**Candidates among point defects in crystals that contain mercury with a prescribed change in volume per atom**

A crystal with a change in volume per atom of −1.3 %, to within 0.2 %, is to be found among 12 point defects in crystals that contain mercury. Each candidate is calculated in turn with LDA in VASP.

Earlier calculations provide the distance to the site's neighbours of every candidate. The values are shown below.

<table>
<tr><th>candidate</th><th>crystal structure</th><th>defect</th><th>mean distance to neighbours (Å)</th></tr>
<tr><td>Hg2TeS</td><td>R3m</td><td>Li-doped, cell of 28 atoms</td><td>2.5678</td></tr>
<tr><td>Ti3Hg</td><td>Cu3Au type</td><td>Cd-doped, cell of 32 atoms</td><td>2.8510</td></tr>
<tr><td>HgZnTe2</td><td>R3m</td><td>Sb-doped, cell of 28 atoms</td><td>2.9592</td></tr>
<tr><td>ZnHgTeSe</td><td>R3m</td><td>14.3% Au</td><td>2.6161</td></tr>
<tr><td>Hg8Te2Se3S3</td><td>P3m1</td><td>Br-doped, cell of 48 atoms</td><td>2.9361</td></tr>
<tr><td>Hg3Te2Se</td><td>P3m1</td><td>As-doped, cell of 24 atoms</td><td>2.5530</td></tr>
<tr><td>ZnHg3Te4</td><td>P-4m2</td><td>16.7% Cu</td><td>2.5095</td></tr>
<tr><td>Li4HgRh2Si</td><td>R3m</td><td>Ge-doped, cell of 32 atoms</td><td>2.5216</td></tr>
<tr><td>MgHgS2</td><td>R3m</td><td>Li-doped, cell of 28 atoms</td><td>2.3785</td></tr>
<tr><td>LiHg3</td><td>P6_3/mmc</td><td>Zn-doped, cell of 24 atoms</td><td>3.0211</td></tr>
<tr><td>Hg4TeSe2S</td><td>Amm2</td><td>12.5% Cu</td><td>2.4165</td></tr>
<tr><td>Cd3HgTe3Se</td><td>R3m</td><td>P-doped, cell of 32 atoms</td><td>2.4667</td></tr>
</table>

In the earlier results for point defects in crystals that contain mercury, the change in volume per atom was mostly larger for crystals whose distance to the site's neighbours is larger. This trend guided the order in which candidates were examined. The calculation for the first candidate, Sb-doped HgZnTe2, yields 3.0 %. The last value lies above the target. Moving to a smaller distance to the site's neighbours, Ge-doped Li4HgRh2Si (2.5216 Å) is calculated, and 0.7 % is obtained. With the result too high, Li-doped MgHgS2 is taken next, as its distance to the site's neighbours of 2.3785 Å is smaller. It gives −1.3 %. The target −1.3 % is thereby met, so this crystal was taken as the one looked for.